## Strain along [0001] under uniaxial stress and the mean nearest-neighbour distance of SiC (P6_3mc)

At which strain along [0001] under uniaxial stress does SiC (P6_3mc) reach a mean nearest-neighbour distance of 1.8796 Å, to within 0.0010 Å? This is settled by LDA calculations run in GPAW. Available settings for the runs: -1.5, 0, +1.5 and +3 %, and no others.

The search starts at +3 %, which gives 1.8828 Å. Current result is too high, and stretching a crystal usually moves its atoms apart. That points to 0 %, which comes out at 1.8759 Å.

Fitting a straight line to the last pair of runs points to about +1.6 %. At +1.5 %, the nearest setting on offer, the result is 1.8795 Å. That is within tolerance, so the search stops here.